This search looked for the share of O replaced by S that brought the formation energy of LaNbPb2O6 (Pmm2) to −1.6612 eV/atom, with a tolerance of 0.0200 eV/atom, using PBEsol in VASP 6.6.1. Only the settings 0, 33.3, 50, 83.3 and 100 % were available for the runs.

Starting at 83.3 %, the calculated value was −1.1026 eV/atom.

As the value exceeded the target and one run could not show the direction, a second run was made at 50 %. It returned −1.6180 eV/atom.

The change was in the right direction but too small. A run further on, at 33.3 %, gave −1.6614 eV/atom.

This met the tolerance, and no further runs were needed. In total, three runs were made.

The table below lists every run described above, in the order in which it was carried out.

| share replaced (%) | formation energy (eV/atom) |
|---|---|
| 83.3 | −1.1026 |
| 50 | −1.6180 |
| 33.3 | −1.6614 |